At which biaxial strain in its plane does the mean nearest-neighbour distance of In2TeSe (single layer) reach 2.743 Å, within 0.001 Å? We answer this with PBEsol calculations in VASP. The calculations cover only the settings -1, 0, +1 and +2 %.

We begin at 0 % and obtain 2.727 Å. The value so far is too low. Since stretching a crystal usually moves its atoms apart, the next run moves to +1 %, which gives 2.735 Å. A straight line through the two latest runs meets the target near +2.0 %. The closest setting on offer is +2 %. It returns 2.743 Å. This meets the target 2.743 Å within the tolerance and ends the search after three runs.